At which biaxial strain in the (100) plane does the volume per atom of MnCu2SnS4 (I-42m) reach 20.782 Å³, within 0.020 Å³? Calculations with PET-OMat-S in UPET answer this. Results can be obtained at -1.5, -0.75, 0, +0.75 and +1.5 % only.

The search starts at 0 %. The result is 20.579 Å³. So far the value is too low. It is known that stretching a crystal usually gives it more volume. This points to +1.5 % as the next setting. The result is 20.770 Å³. This matches the target of 20.782 Å³ within the tolerance. The search stops here.